This search sought the pressure giving Al2SbP (R3m) a mean nearest-neighbour distance of 2.4093 Å, within 0.0040 Å. All runs used PBEsol with VASP. Runs were possible only at 0, 2, 4 and 8 GPa.

At 0 GPa, the first run gave 2.4495 Å.

It is known that pressure usually brings the atoms closer together. Because the current value was too high, 4 GPa was chosen next. It gave 2.4087 Å. This was close enough to 2.4093 Å to end the search. In total it took two runs.